At what pressure does the density of Ge2SnAs (Pmm2) equal 7.52 g/cm³ to within 0.03 g/cm³? This is determined by LDA calculations in CP2K. Runs can be performed at 0, 2, 4 and 8 GPa, and at no other setting.

A first calculation at 0 GPa returns 6.90 g/cm³. Present result: too low. Relevant relation: pressure raises the density. Next setting: 2 GPa. Result at 2 GPa: 7.07 g/cm³. A straight line through the two most recent runs puts the target at roughly 7.3 GPa. The next run uses 8 GPa, the closest possible setting, and yields 7.53 g/cm³. The result lies within the tolerance, so the search ends here.